The question is which of 12 crystals of four elements reaches a minimum direct gap of 1.865 eV, within 0.100 eV. Each candidate is calculated in turn, with HSE06@PBE in GPAW 26.7.0. Before these calculations, the structures had been relaxed with r2SCAN+D3(BJ). The candidates, with their known mean atomic mass:

```
candidate     structure  mean atomic mass (u)
Al4B4PN7           Pmm2                    18
W2TeSe2S             Cm                   114
Al2Ga6TeSe7        P3m1                    72
SnH4N2F2           C2/m                    21
Ga3In3Te2Se4         Cm                    94
WMoSe2S2          P-6m2                    84
PtSnSe2S2          P3m1                    89
LiH3Se3C         Pna2_1                    32
Ga2In2Se3S         P3m1                    80
BiSb3Te2Se4          Pm                   115
Zn3Bi2S2Cl8        C2/m                    64
Ga6Te2Se3S           Cm                    79
```

Earlier results for crystals of four elements show a trend. Those with a higher mean atomic mass mostly have a smaller minimum direct gap. This guides the choice of candidates.

1. The first candidate, BiSb3Te2Se4, gives 0.858 eV.
2. Below the target. Next candidate: PtSnSe2S2, with a lower mean atomic mass of 89 u. Result: 1.864 eV.

The result is within the tolerance. This crystal is the answer. The search took two runs.